### Screening crystals that contain zirconium for a target density

Which of 11 crystals that contain zirconium reaches a density of 5.2 g/cm³, within 0.2 g/cm³? r2SCAN calculations in VASP test one candidate at a time.

Known mean atomic mass of the candidates:

| candidate | mean atomic mass (u) |
|---|---|
| Zr2Hf3Ti2Si5 (C2) | 80 |
| ZrTi3Si4 (Cmc2_1) | 43 |
| ZrTaWSi6 (P2) | 69 |
| ZrAg (R-3m) | 100 |
| Zr2AlRh4Pb (R-3m) | 104 |
| Zr3HfO8 (R-3m) | 48 |
| ZrPdSn (half-Heusler) | 105 |
| ZrMoSi2 (Pmm2) | 61 |
| ZrPd (CsCl type) | 99 |
| ZrTi2O6 (Immm) | 31 |
| ZrAl2B6 (R-3m) | 23 |

Among crystals that contain zirconium, those whose mean atomic mass is higher have mostly shown a higher density in earlier results. The search uses this as a guide.

1. Starting with Zr3HfO8, the calculated density is 7.4 g/cm³.
2. The result is too high. Next comes ZrAl2B6, whose mean atomic mass is lower (23 u). It gives 4.2 g/cm³.
3. A straight line through the two latest results reaches the target at a mean atomic mass of about 31 u. Next is ZrTi2O6, the closest left at 31 u, giving 5.3 g/cm³.

With this result the search has found its crystal, after three runs.